The aim of this part of the work was to locate the biaxial strain in the (0001) plane for which the minimum direct gap of BaTiO3 (R3m) equals 2.98 eV within a tolerance of 0.02 eV. The calculations were carried out with PBE in VASP 6.6.1. Since runs are possible only at -2, -1, 0, +1 and +2 %, the answer is restricted to these values.

Starting at 0 %, we obtain 3.04 eV. Being too high, this result called for a second run to establish the direction of change. At +1 %, we obtain 3.12 eV. The straight line defined by the last two results crosses the target at approximately -0.8 %, so the next run was made at -1 %, the nearest available setting. It yields 2.95 eV. The search ended without a suitable setting. The results for the neighbouring settings -1 % and 0 % bracket the target of 2.98 eV, but neither lies within the tolerance. The closer of the two is -1 %, at 2.95 eV, and linear interpolation between them places the target at about -0.7 %.